I looked for the share of Si replaced by Ge at which the lattice parameter c of SiC (wurtzite) reaches 5.34 Å, within 0.01 Å, by calculating it with PET-OMat-S in UPET 0.3.1. Only 0, 16.7, 50, 83.3 and 100 % can be used as settings.

At 83.3 %, the first calculation yields 5.30 Å. The value is too low. Since one run alone does not indicate the direction, I tried 16.7 % next and obtained 5.12 Å. A straight line through the last two runs reaches the target at about 98 %. The nearest available setting is 100 %, which gives 5.34 Å. That is close enough to the target of 5.34 Å, and no further runs were needed.

Below, each run mentioned in the text appears in the order in which I performed it.

| share replaced (%) | c (Å) |
|---|---|
| 83.3 | 5.30 |
| 16.7 | 5.12 |
| 100 | 5.34 |